**Matching a desired shear modulus across crystals of space group R-3m**

We seek, among 12 crystals of space group R-3m, a crystal whose shear modulus equals 62 GPa to within 6 GPa, calculating the shear modulus of each candidate in turn with MACE using MACE-MPA-0.

Previous calculations have established the mean nearest-neighbour distance for each candidate, and the table that follows gathers these results.

| candidate | mean nearest-neighbour distance (Å) |
|---|---|
| Sc2Hf2InN5 | 2.28 |
| CsRbI2 | 3.77 |
| TaCrC2 | 2.11 |
| Cd7Se5S2 | 2.83 |
| Hf2V2WC5 | 2.17 |
| RbLi6BiO6 | 2.09 |
| Hf2CO | 2.27 |
| Hf2Al3Ir | 2.73 |
| Zr2Hf2NbO10 | 2.18 |
| V4MoN5 | 2.05 |
| Mg6CdO7 | 2.14 |
| Li2Pd3Se8S | 2.54 |

Earlier results for crystals of space group R-3m show that those with a larger mean nearest-neighbour distance mostly have a lower shear modulus, and this trend guided the choice of candidates.

Calculated first, Hf2CO has a shear modulus of 110 GPa. Because the last value is too high, Cd7Se5S2 is chosen next for its larger mean nearest-neighbour distance of 2.83 Å, yielding 27 GPa. On a linear estimate from the two latest results, the target corresponds to a mean nearest-neighbour distance of roughly 2.59 Å, so Li2Pd3Se8S (2.54 Å), the closest of those left, is calculated next and yields 9 GPa. The value for Li2Pd3Se8S departs from the target rather than approaching it, a reminder that the mean nearest-neighbour distance is not the only factor involved. As the result falls short of the target, the search turns to a crystal with a smaller mean nearest-neighbour distance, namely Sc2Hf2InN5 (2.28 Å), and obtains 61 GPa. This value matches the target of 62 GPa within the tolerance, so this crystal is the one sought.